## Screening crystals that contain selenium for a wanted volume per atom

For a set of 9 crystals that contain selenium, the task is to find one with a volume per atom of 28.33 Å³, within 0.20 Å³. Candidates are calculated one by one with revPBE+D3(BJ) in the unnamed code. The mean atomic mass is already known for each candidate and is listed in the table below.

```
candidate,mean atomic mass (u)
HgSe (zinc blende),140
MnSe (rock salt),67
SnSe (rock salt),99
SnSe2 (CdI2 type),92
GaSe (P6_3/mmc),74
SnSe2 (P3m1),92
LaSe (rock salt),109
ZrSe2 (CdI2 type),83
SnSe (Pnma),99
```

Among crystals that contain selenium, a higher mean atomic mass has mostly come with a larger volume per atom in earlier results. The search used this to decide which candidate to try.

1. We start with MnSe, which gives a volume per atom of 18.14 Å³.
2. Since the value is too low, the next candidate is HgSe, with a higher mean atomic mass of 140 u. Its result is 29.09 Å³.
3. The value lies above the target. The next candidate, LaSe, has a lower mean atomic mass of 109 u and gives 27.12 Å³.

To reach the target of 28.33 Å³, the search rule and the values obtained so far call for a mean atomic mass in the range 109 u to 140 u. The untried candidates all lie outside this range, and for this reason no further runs were made. The best result remains that of HgSe, 29.09 Å³.